The question here is which of 15 films with (100) faces has an ionisation energy of 5.04 eV, within 0.10 eV, where the ionisation energy is calculated with PBEsol in VASP one candidate at a time. We start from the mean nearest-neighbour distance of each candidate, which earlier calculations provide, as shown in the following table.

| candidate | crystal structure | film | mean nearest-neighbour distance (Å) |
|---|---|---|---|
| GaInSb2(100) | Pmn2_1 | 4.4 Å | 2.653 |
| Al3Ga2As4P(100) | I-4m2 | 6.0 Å | 2.418 |
| LiNiO2(100) | C2/m | 4.7 Å | 1.831 |
| Si3GeC2(100) | Imm2 | 6.4 Å | 1.921 |
| Hg5Te4S(100) | Imm2 | 4.5 Å | 2.645 |
| MgZnO2(100) | Pmn2_1 | 8.2 Å | 1.923 |
| SiGeSn2O8(100) | Cmm2 | 9.6 Å | 1.854 |
| HgTe(100) | zinc blende | 11.5 Å | 2.780 |
| HfO2(100) | rutile | 4.8 Å | 1.952 |
| SiGeO4(100) | Pmn2_1 | 8.4 Å | 1.754 |
| GaAl3N4(100) | Pmn2_1 | 6.3 Å | 1.831 |
| Ca4SbPO(100) | I4mm | 9.1 Å | 2.527 |
| Li2GeO3(100) | Cmc2_1 | 4.8 Å | 1.791 |
| Pb2SeS(100) | P4/nmm | 8.6 Å | 2.786 |
| AgAuTe(100) | Cmcm | 8.8 Å | 2.670 |

Since earlier results for films with (100) faces show that those with a larger mean nearest-neighbour distance mostly have a lower ionisation energy, we let the mean nearest-neighbour distance guide which candidate comes next.

For HfO2(100), the first candidate, the calculation yields 7.67 eV. Because the result is too high, we choose Pb2SeS(100) next, whose mean nearest-neighbour distance of 2.786 Å is larger. Its value is 4.56 eV. A linear estimate based on the last two results points to a mean nearest-neighbour distance of about 2.657 Å. Among the candidates still open, GaInSb2(100) (2.653 Å) is nearest, giving 5.06 eV. The calculation for GaInSb2(100) gives 5.06 eV, which meets the target of 5.04 eV. In total, three runs were needed.